## Adjusting biaxial strain in the (100) plane to reach a target density in GaB2P3 (Cmc2_1)

A series of PBEsol calculations in GPAW 26.7.0 was undertaken to establish the biaxial strain in the (100) plane at which the density of GaB2P3 (Cmc2_1) lies within 0.01 g/cm³ of 3.52 g/cm³. The runs are restricted to -1.2, 0, +1.2 and +2.4 %, and no other settings are available.

The initial run was made at -1.2 % and produced 3.66 g/cm³. Because stretching a crystal usually lowers its density, a value that is too high indicates which side of the range to pursue. The run at 0 % was chosen on that basis and yields 3.59 g/cm³. A straight line through the last two runs reaches the target at about +1.2 %. The nearest available setting is +1.2 %, which gave 3.52 g/cm³. This lies within the tolerance of the target, and the search is concluded after three runs.